The question is at which share of Zn replaced by Cd the lattice parameter a of Zn5Te2Se2S (Cm) reaches 14.41 Å, within 0.06 Å. We answer it with PBE calculations in CP2K. Only 0, 20, 60, 80 and 100 % are possible settings for a run here.

Run one, at 60 %: 14.24 Å. Too low, and with a single point the direction is unclear. A second run at 80 % gives 14.54 Å. So the search ends without a match. 60 % and 80 % are adjacent settings that bracket 14.41 Å, but neither is close enough. Of the two, 80 % is closer, giving 14.54 Å. A linear estimate puts the crossing at about 71 %.